This section looks for the strain along [0001] under uniaxial stress at which the maximum zone-centre phonon frequency without LO shift of Mg4SiSnO8 (P3m1) comes to 892 cm⁻¹ (to within 1 cm⁻¹). The calculations use PBEsol in VASP. Runs are possible at 0, +0.5, +1 and +1.5 % and at no other settings.

A first calculation at +1 % yields 880 cm⁻¹. The result falls short of the target, but it does not tell us which way to go. A second run at 0 % gives 892 cm⁻¹. That is close enough to the target to count, and the search ends here.